Searching crystals of two elements for a target minimum direct gap

This search covers 16 crystals of two elements. The goal is a minimum direct gap of 5.46 eV, within 0.20 eV. Each candidate is calculated in turn with mBJ in VASP. The structures used here come from an earlier relaxation with PBE. For every candidate, the mean atomic mass is already available. The list follows.

| candidate | mean atomic mass (u) |
|---|---|
| AlSb (zinc blende) | 74 |
| SnO2 (P3_221) | 50 |
| MgO (Pm-3n) | 20 |
| CdSe (wurtzite) | 96 |
| Al2O3 (R3m) | 20 |
| ZnS (P6_3mc) | 49 |
| MgS (wurtzite) | 28 |
| Si3N4 (P6_3/m) | 20 |
| HfO2 (fluorite) | 70 |
| PbTe (zinc blende) | 167 |
| Sc2O3 (C2/m) | 28 |
| YF3 (Fm-3m) | 36 |
| Ga2O3 (C2/m) | 37 |
| Bi2O3 (R-3c) | 93 |
| Si2Ge (Cm) | 43 |
| GaN (zinc blende) | 42 |

The choice of candidate relies on earlier results for crystals of two elements. In those results, the minimum direct gap is mostly smaller where the mean atomic mass is higher.

The first crystal tried is Ga2O3, with a minimum direct gap of 4.24 eV.

This is too low. So a crystal with a lower mean atomic mass is next: MgO, with 20 u. It gives 5.40 eV.

This crystal reaches 5.46 eV within the tolerance. The search stops here.